# The biaxial strain in the (100) plane at which NiPtSi2 (Pmc2_1) reaches a given density

The question here is what biaxial strain in the (100) plane brings the density of NiPtSi2 (Pmc2_1) to 9.445 g/cm³, within 0.008 g/cm³. Runs with PET-OMat-S in UPET 0.3.1 are used to find it. The settings covered by the runs are -2.4, -1.6, -0.8 and 0 %. No other settings can be checked with this data.

The search starts at -1.6 %, where the result is 9.491 g/cm³.

The current value is too high, and stretching a crystal usually lowers its density. The search therefore moves to 0 %, which gives 9.394 g/cm³.

Following a straight line through the two most recent runs, the target would be met at roughly -0.84 %. At -0.8 %, the nearest setting, the result is 9.441 g/cm³.

The result is within the tolerance, so the search stops here.